Calculations with PBEsol in VASP are used to find the biaxial strain in the (0001) plane at which the density of Cd2AsBr (P3m1) comes to 5.111 g/cm³, within 0.004 g/cm³. The choice of setting is confined to -0.5, 0, +0.5 and +1 %, as runs cannot be performed anywhere else.

A first run was made at 0 %, giving 5.170 g/cm³. It is known that stretching a crystal usually lowers its density. As the current value is too high, +0.5 % is chosen for the next run, and a value of 5.141 g/cm³ is obtained. A linear estimate from the last two runs places the target near +1.02 %. The closest available setting is +1 %, where 5.112 g/cm³ was obtained. As the target is reached within the tolerance, the search is stopped. Three runs were made in all.